**Pressure as a control parameter for the density of HgPb2Se3 (P-3m1)**

This section describes a search for the pressure that brings the density of HgPb2Se3 (P-3m1) to 8.68 g/cm³, with a tolerance of 0.04 g/cm³. All runs use MACE-MPA-0 in MACE. The available settings are limited to 0, 1.5, 3 and 6 GPa, and no runs are possible at other values.

Starting at 6 GPa, the first result is 9.30 g/cm³.

The value obtained so far is too high. Since pressure raises the density, the next run is made with 1.5 GPa, which gives 8.67 g/cm³.

With this result inside the tolerance, the search is complete after two runs.

For a result of exactly 8.68 g/cm³, interpolation between the runs gives a setting of approximately 1.57 GPa.